# The formation energy of crystals of space group Cmmm and the search for a target value

The question is which of 9 crystals of space group Cmmm has a formation energy within 0.060 eV/atom of -0.529 eV/atom. Calculations with PBE in VASP are made for one candidate after another.

For all candidates, the mean atomic mass is known in advance. It is listed in the following table.

| candidate | mean atomic mass (u) |
|---|---|
| Na6CuAuO4 | 38.54 |
| CoPdF4 | 40.22 |
| TiGe3O8 | 32.81 |
| VBiSe2O2 | 74.98 |
| LiNiF4 | 23.60 |
| Ta3Nb | 158.94 |
| Y11In9Ni4 | 93.59 |
| LaSc3N4 | 41.23 |
| Fe7Co5Ni2 | 57.35 |

Within crystals of space group Cmmm, earlier results show a trend. Those whose mean atomic mass is higher mostly have a formation energy that is higher. This trend guides which candidate is taken next. The first calculation is for CoPdF4. It yields a formation energy of -1.401 eV/atom. Being below the target, this calls for a candidate with a higher mean atomic mass. Y11In9Ni4, at 93.59 u, gives -0.552 eV/atom. The target was -0.529 eV/atom, and this result lies within the tolerance. This crystal is therefore the one that was sought.